## Selecting one of the crystals that contain silicon by its density

Among 11 crystals that contain silicon, the aim is to find one whose density is 6.455 g/cm³, within 0.200 g/cm³. Each candidate is calculated in turn with PBE using the unnamed code.

The mean atomic mass of each candidate is already known and is listed below:

| candidate | structure | mean atomic mass (u) |
|---|---|---|
| SiC | P4/nmm | 20.05 |
| Ca3Si2N | P4/mmm | 31.74 |
| Ti5Si | P4/mmm | 44.57 |
| LiSi2B3 | R-3m | 15.92 |
| Mg2Si3 | R-3m | 26.57 |
| SiB4 | P3m1 | 14.27 |
| Ti2NiSi3 | Pmmn | 39.78 |
| ZrSi2 | cubic Laves | 49.13 |
| RbSi8 | Cmmm | 34.46 |
| W7Si | P4/mmm | 164.37 |
| NbSi | P4/mmm | 60.50 |

The choice is guided by a trend seen in earlier results for crystals that contain silicon: those with a higher mean atomic mass mostly show a higher density.

The first candidate is SiC, with a density of 3.046 g/cm³.

The result is below the target. The next candidate, ZrSi2, has a higher mean atomic mass of 49.13 u and gives 5.250 g/cm³.

Joining the last two results with a straight line points to a mean atomic mass of roughly 65.03 u. Of those left, NbSi, at 60.50 u, is nearest. It gives 6.423 g/cm³.

Since the value is within the tolerance, this crystal is the answer, and no further crystals need to be checked.